This section finds the thickness of a film with (110) faces at which GaAs (zinc blende) has an ionisation energy of 5.38 eV, within 0.01 eV. The runs use HSE06@PBE in GPAW 26.7.0. These calculations start from structures relaxed with PBE. Values can be obtained at 6.1, 10.2, 14.2 and 18.3 Å, but not in between.

The first setting is 14.2 Å. It gives 5.26 eV.

This lies below the target. To find the direction, a second run is made at 18.3 Å. The result is 5.25 eV.

The result is further from the target than before. The search turns to 10.2 Å, on the other side. It gives 5.28 eV.

The direction was right, but the step was too small. A run further on, at 6.1 Å, gives 5.37 eV.

With this, the target is reached. Four runs were needed in total.